At which strain along a shortest lattice vector under uniaxial stress does the band gap of GaInSe2 (single layer) reach 1.63 eV, within 0.01 eV? This is answered with PBEsol calculations in VASP. Runs are available only at 0, +0.8, +1.6 and +3.2 %.

The first run, at 0 %, gives 1.69 eV. Run one sat at the edge of the available settings and came out too high. With one side left to search, +1.6 % is next. Result: 1.57 eV. By a linear estimate the target lies at about +0.80 %. The next run is at the nearest available setting, +0.8 %: 1.63 eV. The result lies within tolerance. Total: three runs.